# Search over biaxial strain in the (100) plane for the density of Au3F8 (P2_1/c)

Calculations with PBE+D3(BJ) in GPAW were used to find the biaxial strain in the (100) plane at which the density of Au3F8 (P2_1/c) came to 7.350 g/cm³, to within 0.020 g/cm³. Runs were available for -1.5, 0, +1.5 and +3 %, and only for these.

The run at 0 % came first and yielded 7.236 g/cm³. The value so far was too low. Because stretching a crystal usually lowers its density, the next run used -1.5 %, which gave 7.351 g/cm³.

At -1.5 % the value was 7.351 g/cm³, close enough to 7.350 g/cm³ to end the search. Interpolation between the runs put exactly 7.350 g/cm³ at about -1.49 %.